We search 8 crystals of space group I-42m for one with an effective electron mass of 0.6 mₑ, within 0.1 mₑ, computing candidates one by one with PBE in the unnamed code. From earlier calculations, the minimum direct gap of every candidate is already known:

| candidate | minimum direct gap (eV) |
|---|---|
| Zr3HfSe8 | 0.7 |
| SrCaHf2O6 | 4.2 |
| Na3VO4 | 4.0 |
| Na3BiO4 | 1.6 |
| Hf3TiO8 | 3.5 |
| Zr3HfS8 | 1.1 |
| Na3PO4 | 4.0 |
| Zr3HfO8 | 4.2 |

The choice is guided by earlier results for crystals of space group I-42m: where the minimum direct gap is larger, the effective electron mass is mostly larger as well.

First up is Na3VO4: 2.3 mₑ. With the result too high, we turn to Zr3HfS8, which has a smaller minimum direct gap (1.1 eV). Result: 0.3 mₑ. The linear estimate from the last two results is a minimum direct gap of about 1.5 eV. Na3BiO4, with 1.6 eV, is nearest among those left and gives 0.5 mₑ. With this result, the crystal that was looked for is found after three runs.